Which strain along [0001] under uniaxial stress gives Zr2Ti2CN3 (R3m) the mean nearest-neighbour distance I want

To find the strain along [0001] under uniaxial stress at which the mean nearest-neighbour distance of Zr2Ti2CN3 (R3m) comes to 2.2050 Å, give or take 0.0004 Å, I did a series of r2SCAN runs in VASP. Runs are possible at -1.2, 0, +1.2 and +2.4 % and at no other settings.

I started at 0 %, which gives 2.1993 Å. The result so far is too low. Since stretching a crystal usually moves its atoms apart, I moved to +1.2 %, which gives 2.2022 Å.

The linear estimate from the last two points is about +2.4 %. I ran the closest available setting, +2.4 %, and got 2.2052 Å. The target of 2.2050 Å is met within the tolerance, and the search stops.